The aim here is to find the pressure at which the mean nearest-neighbour distance of Ti2Si3C5 (P3m1) reaches 1.9147 Å, within 0.0020 Å. This is done with calculations using SevenNet-0 in SevenNet 0.13.0. It should be kept in mind that runs are possible only at 0, 5, 10 and 20 GPa.

The value at 20 GPa, the first setting tried, is 1.8797 Å. At this stage the value is too low. Since pressure usually brings the atoms closer together, the search moved to 10 GPa, and the calculation there gave 1.9018 Å.

Following a straight line through the last two points, the target should be reached at about 4.2 GPa. At 5 GPa, the closest setting available, the result is 1.9143 Å. This meets the target of 1.9147 Å within the tolerance, and the search ends.